**Biaxial strain in the (0001) plane as a control on the density of ZnS (wurtzite)**

Calculations with PBEsol in ABINIT 10.8.3 are used to determine the biaxial strain in the (0001) plane at which ZnS (wurtzite) has a density of 4.329 g/cm³, to within 0.009 g/cm³. No settings other than -3, -2, -1 and 0 % were considered in the runs.

The first run, at -1 %, gives 4.270 g/cm³. The current value is too low, and the physics offers a clear guide here: stretching a crystal usually lowers its density. Following this, the search turns to -3 %, where the value is 4.392 g/cm³. From a linear estimate based on the last two runs, the target should lie near -2.0 %. A run at the nearest available setting, -2 %, gives 4.330 g/cm³. The value falls within the tolerance, and the search stops here, having used three runs.